**Finding the share of N replaced by S that sets the lattice parameter c of Zr2HfTi3N6 (Cm)**

Which share of N replaced by S gives Zr2HfTi3N6 (Cm) a lattice parameter c of 6.201 Å, within 0.010 Å? Runs with PBEsol in the unnamed code are used to find it. Runs are available only at 0, 4.17, 8.33 and 16.67 %.

The first setting is 16.67 %. It gives 6.386 Å. The starting setting was the most extreme one available. Its value exceeded the target. Settings on the far side do not exist, so the search moved the other way. With 8.33 %, the value is 6.276 Å. A straight line through the last two results meets the target near 2.6 %. The run at 4.17 % gives 6.235 Å. A straight line through the last two runs reaches the target at about 0.7 %. The nearest available setting is 0 %. It gives 6.196 Å. This is within the tolerance of the target, so the search stops.

Below is a table of all runs from this description, listed in order of execution.

| share replaced (%) | c (Å) |
|---|---|
| 16.67 | 6.386 |
| 8.33 | 6.276 |
| 4.17 | 6.235 |
| 0 | 6.196 |